## Looking through crystals that contain titanium for a target density

The goal here is to find, among 11 crystals that contain titanium, a crystal with a density of 9.33 g/cm³, within 0.20 g/cm³. Each candidate is calculated separately with PBE in SIESTA.

For every candidate, the mean atomic mass is already known. It is given in the following table.

```
candidate   structure  mean atomic mass (u)
TiO           WC type                    32
Mg2HfTiO6      P4/mmm                    37
Cs2HfTiBr6      P-3m1                    97
TiAlPtRu         P4mm                    93
TiTa2C3          C2/m                    74
TiNbAl5Mo      P4/mmm                    46
Ti2CO            R-3m                    31
TiTaO4           Cmmm                    49
Sr3ZrTi2O9     P4/mmm                    40
TiTaN2         P4/mmm                    64
TiTaAlC           R3m                    67
```

In earlier results for crystals that contain titanium, the mean atomic mass and the density mostly rise together, so a higher mean atomic mass points to a higher density. This guides the choice. We begin with TiTa2C3. Its density comes out as 11.29 g/cm³. Too high. The next choice is TiTaO4, with a lower mean atomic mass of 49 u, and it yields 7.10 g/cm³. Drawing a straight line through the previous two points, the target should be near a mean atomic mass of 62 u. The nearest remaining candidate is TiTaN2, at 64 u, which gives 10.37 g/cm³. The search ends without finding the crystal. As the rule guiding the search and the results so far suggest, its mean atomic mass should be between 49 u and 64 u. No candidate that has not yet been tried lies in this interval. Of the crystals computed, TiTaN2 gave the closest value, 10.37 g/cm³.